We search for the pressure that brings the maximum zone-centre phonon frequency without LO shift of Ag (hcp) to 211.5 cm⁻¹ ± 1.0 cm⁻¹. All runs use LDA in SIESTA. The available settings are 0, 1.5, 3 and 4.5 GPa. No other settings can be run.

At 0 GPa, the first run gives 204.3 cm⁻¹. The first run used a setting at one end of the range. Its result was too low. Only settings on one side remain, so the next run uses 3 GPa. It gives 217.6 cm⁻¹.

A straight line through the last two runs reaches the target at about 1.6 GPa. The nearest available setting is 1.5 GPa. It gives 210.8 cm⁻¹. The target is met within the tolerance, and the search is complete.